This search looks for the biaxial strain in the (100) plane at which the volume per atom of Mg3Zn5O8 (Cm) comes to 11.512 Å³, within 0.010 Å³, using PET-MAD-S 1.6+D3(BJ) in UPET 0.3.1. For this question, the workflow performs runs at -2.25, -1.5, -0.75 and 0 % and at no intermediate setting.

A first run at 0 % returns 11.668 Å³. The value so far is too high. Since stretching a crystal usually gives it more volume, the search moves to -1.5 %, which gives 11.505 Å³.

With the result inside the tolerance around the target of 11.512 Å³, the search finishes after two runs. Interpolating between the runs puts exactly 11.512 Å³ at about -1.436 %.